Our aim is to find the thickness of a film with (11-20) faces at which Ga3AlAs4 (P3m1) has an ionisation energy of 6.00 eV, within 0.02 eV. To this end we carry out a series of PBE0@PBE calculations in GPAW. The starting point for these calculations was a set of structures already relaxed with r2SCAN. The calculations, however, can be carried out only at 4, 6, 8 and 10 Å, so any answer has to come from among these settings.

The first run, at 6 Å, gives 6.13 eV. Since the result is too high and one point does not reveal the direction, we try 10 Å next and obtain 5.91 eV.

Because the target sits between the results at 6 Å and 10 Å, we next try 8 Å, between those settings, and find 5.99 eV. The result therefore lies close enough to the target of 6.00 eV, and we stop after three runs.